### Finding the biaxial strain in the (0001) plane that gives CdSe (wurtzite) a set lattice thermal conductivity at 300 K

We want the biaxial strain in the (0001) plane at which the lattice thermal conductivity at 300 K of CdSe (wurtzite) reaches 8.24 W/(m K), within 0.08 W/(m K). PET-OMat-S calculations in UPET answer this. We restrict the search to the settings we can compute, which are -3, -2, -1 and 0 %.

We begin with 0 %. This gives 8.48 W/(m K). The first run used a setting at one end of the range and gave a value that is too high. Only settings on one side remain. The next run therefore uses -2 %, which gives 7.61 W/(m K). The last two runs give a linear estimate of about -0.6 %. We choose -1 %, the closest setting, and find 8.25 W/(m K). The result is within the tolerance, so no further run is needed.